Screening crystals of four elements by shear modulus

This section looks for a shear modulus of 88.74 GPa among 11 crystals of four elements, with a tolerance of 3.00 GPa. Calculations use SevenNet-l3i5+D3(BJ) in SevenNet 0.13.0 and are done one by one.

Earlier calculations give the mean nearest-neighbour distance for each candidate. These values are listed below.

| candidate | structure | mean nearest-neighbour distance (Å) |
|---|---|---|
| Na2HfZnO4 | C2/m | 2.172 |
| In6Te2Se3S | Cm | 2.712 |
| BeCd3Te2Se2 | P3m1 | 2.577 |
| Cs2PbI3Cl3 | R3m | 2.999 |
| HfZn2GeO6 | R3 | 1.949 |
| MgZn4CdTe6 | Cm | 2.672 |
| Ca8Bi3AsO2 | Amm2 | 2.640 |
| Ca4Hf3SnO12 | P-1 | 2.129 |
| TiZn2PbO6 | R3 | 1.975 |
| ScAlGa2O6 | R3 | 1.930 |
| AlCu2BSe4 | I-4 | 2.199 |

Earlier results for crystals of four elements show that those with a larger mean nearest-neighbour distance mostly have a lower shear modulus. This guides the choice.

First candidate: Ca8Bi3AsO2. Result: 16.01 GPa. Too low. Next is ScAlGa2O6, whose mean nearest-neighbour distance is smaller at 1.930 Å. The result is 89.51 GPa. This crystal matches the target. No further candidates are needed.